A crystal of specified shear modulus from crystals of space group P-6m2

Which of 11 crystals of space group P-6m2 has a shear modulus of 246.48 GPa, within 8.00 GPa? The shear modulus is calculated with PBEsol in VASP, one candidate at a time. Earlier calculations give the following values of volume per atom for the candidates:

```
candidate   volume per atom (Å³)
AlGaIn2Se6                24.340
Al3Ru3W2                  14.288
TiCo6Mo                   10.986
ScInN2                    13.941
KSr2AsI2                  37.014
NbAlMoC                   13.691
AlWC2                     11.470
ScGaIn2O6                 12.190
LaScO3                    18.289
TiWN2                      9.651
V2W3C5                     9.851
```

Earlier results for crystals of space group P-6m2 show that a larger volume per atom mostly goes with a lower shear modulus. This guides the choice among the candidates. Starting with ScGaIn2O6 gives 66.60 GPa. Too low, hence a smaller volume per atom. TiWN2, at 9.651 Å³, gives 244.00 GPa. The value falls inside the tolerance, so the search stops with this crystal.